The aim is to find, among 9 crystals of space group Imm2, one with a density of 7.696 g/cm³, within 0.200 g/cm³. Candidates are calculated one after another with PET-OMat-S in UPET 0.3.1.

The mean atomic mass is already known for every candidate:

```
candidate     mean atomic mass (u)
Zr2Pb4Sb2O13                  69.7
LaYRh2As2                     97.2
Al2GaAs3                      58.1
ZnCd2Se2S                     80.0
Al5As3P2                      42.2
TiVO4                         27.1
CuAuSn2                      124.5
Si3Ge2                        45.9
Au2GeS3                       93.8
```

Earlier results for crystals of space group Imm2 show that those with a higher mean atomic mass mostly have a higher density. This guides the choice of the next candidate.

Al2GaAs3 is calculated first. The result is 4.081 g/cm³. The value lies below the target, so the next candidate needs a higher mean atomic mass. Au2GeS3, with 93.8 u, gives 6.882 g/cm³. The last two results, on a straight line, point to a mean atomic mass of about 104.2 u. Among those left, LaYRh2As2 is closest with 97.2 u. Its result is 7.583 g/cm³. The result meets the target value 7.696 g/cm³. This crystal is the one sought, found after three runs.